Goal: among 8 sheets that contain aluminium, one with an electron affinity of 3.25 eV, within 0.06 eV. I run PBE0@PBE in GPAW 26.7.0 on the candidates one after the other. Before these runs, the structures were relaxed with PBEsol.

From earlier calculations I already have the band gap of each candidate:

```
candidate   band gap (eV)
AlBSb2              1.966
AlBAs2              2.856
AlN                 4.814
NaAlI4              3.411
Al6Se5S             3.441
Al4Ga2Se5S          3.553
AlBP2               3.008
AlBN2               5.331
```

I go by a trend among sheets that contain aluminium: a larger band gap usually comes with a smaller electron affinity.

1. For NaAlI4, the first candidate, the result is 3.48 eV.
2. To bring the value down I chose Al6Se5S, whose band gap of 3.441 eV is larger. Its result is 3.36 eV.
3. The result is above the target, so I picked Al4Ga2Se5S, with a larger band gap of 3.553 eV. Result: 3.26 eV.

Good enough: this crystal meets the target, and it took three runs.